# A crystal with a given band gap among crystals of space group Imma that contain sulfur

Among 11 crystals of space group Imma that contain sulfur, one with a band gap of 1.7 eV (tolerance 0.1 eV) is sought. Each candidate is calculated in turn with PBE in VASP. The table lists the formation energy of every candidate, as known from earlier calculations.

| candidate | formation energy (eV/atom) |
|---|---|
| ZnCrAlS4 | -0.892 |
| MgAlInS4 | -0.978 |
| TaNbS5 | -0.632 |
| Pb2SeS | -0.551 |
| CsAlSO | -1.872 |
| MnCoNiS4 | -0.530 |
| TiSnS4 | -0.758 |
| ZrHfS3O | -1.874 |
| ScInFeS4 | -0.906 |
| ReSnS4 | -0.290 |
| CrAlCdS4 | -0.831 |

For crystals of space group Imma that contain sulfur, earlier results link a higher formation energy mostly to a smaller band gap. The next candidate is picked accordingly.

The first run, for ZnCrAlS4, gives 0.9 eV. Too low. Next is ScInFeS4, whose formation energy is lower (-0.906 eV/atom). Result: 0.0 eV. ScInFeS4 contradicts the rule of thumb, moving away from the target. The formation energy is not all that counts, and the search goes on. Since the value is too low, a crystal with a lower formation energy is chosen next. This is CsAlSO, with -1.872 eV/atom, and it gives 3.0 eV. Too high, hence MgAlInS4, with formation energy -0.978 eV/atom, which is higher. It gives 1.7 eV. So this crystal is the one sought.